Which of the crystals of space group Fm-3m comes closest to the target mean nearest-neighbour distance

Using r2SCAN+SOC in the unnamed plane-wave code, we searched among 9 crystals of space group Fm-3m for one whose mean nearest-neighbour distance is 2.3823 Å, allowing a deviation of 0.0200 Å, and calculated the candidates one by one.

We started from the known mean atomic mass of all candidates, given in the table below.

| candidate | mean atomic mass (u) |
|---|---|
| CuPt7 | 178.6 |
| Al7Pt | 48.0 |
| AlCu3 | 54.4 |
| AgPt7 | 184.2 |
| YF3 | 36.5 |
| AuPt7 | 195.3 |
| Cu3Pt | 96.4 |
| Sr2HfSnO6 | 56.8 |
| Rb2PtCl6 | 64.3 |

The selection was guided by the trend seen earlier for crystals of space group Fm-3m, in which a higher mean atomic mass mostly comes with a larger mean nearest-neighbour distance.

The first candidate was AuPt7, whose mean nearest-neighbour distance came out as 2.8007 Å.

That was higher than wanted, so the search continued with Rb2PtCl6, which has a lower mean atomic mass at 64.3 u. Its result was 2.6033 Å.

Since the value lay above the target, the next candidate was YF3, which has a lower mean atomic mass of 36.5 u, and its calculation returned 2.3924 Å.

With this result the sought crystal had been found, and no further candidates were examined.